Locating the biaxial strain in the (0001) plane at which ZrHfSe2S2 (P3m1) attains a given density

The aim here is to find the biaxial strain in the (0001) plane for which ZrHfSe2S2 (P3m1) has a density of 5.919 g/cm³, within 0.020 g/cm³, using LDA+SOC calculations in the unnamed plane-wave code. Runs are limited to -1.2, 0, +1.2 and +2.4 %, and no intermediate settings are available.

At 0 %, the starting point, the result is 6.140 g/cm³. So far the value is too high. It is known that stretching a crystal usually lowers its density. The search therefore moves to +2.4 %, which gives 5.913 g/cm³. This lies within the tolerance, and the search is complete after two runs in total. Interpolated between the calculated points, 5.919 g/cm³ is reached at about +2.34 %.